For TiCoSb (half-Heusler), the minimum direct gap should reach 3.05 eV, give or take 0.01 eV. The setting varied is the pressure, and each run uses B3LYP in PySCF. All calculations start from structures that had already been relaxed with PBEsol. Runs are available only at the following settings: 0, 2, 4 and 8 GPa.

The first calculation is done at 0 GPa and comes out at 2.98 eV. Since the first value, taken at one end of the available settings, was too low, the remaining candidates all lie on a single side. Next comes 4 GPa, and it gives 3.05 eV. The result lies within the tolerance, and the search is finished.